At which strain along [100] under uniaxial stress does the mean nearest-neighbour distance of Al4CuAu (Cccm) hit 2.5970 Å, within 0.0020 Å? We find out by running PBE calculations in CP2K. For this study, runs are limited to -2.4, -1.2, 0, +1.2 and +2.4 %, with nothing in between.

Our first run is at 0 %. It comes out at 2.6162 Å. So far the result is too high. We know that stretching a crystal usually moves its atoms apart, so that points to -1.2 % as the next setting. It gives 2.6073 Å. The straight line through the two most recent runs hits the target around -2.6 %. At -2.4 %, the nearest available setting, we get 2.5980 Å. That is inside the tolerance, so the search stops here after three runs.